The aim is to find the biaxial strain in the (0001) plane that brings the mean nearest-neighbour distance of AlBPN (P3m1) to 1.7828 Å, with a tolerance of 0.0009 Å. Runs were done with PBE in Quantum ESPRESSO 7.5. Only a fixed set of settings can be used for the runs, namely 0, +0.8, +1.6 and +2.4 %.

A first calculation was made at +2.4 %, giving 1.7939 Å.

The value so far is too high. Since stretching a crystal usually moves its atoms apart, the next run uses +0.8 %, which gives 1.7827 Å.

With this, the tolerance is satisfied and the search was stopped.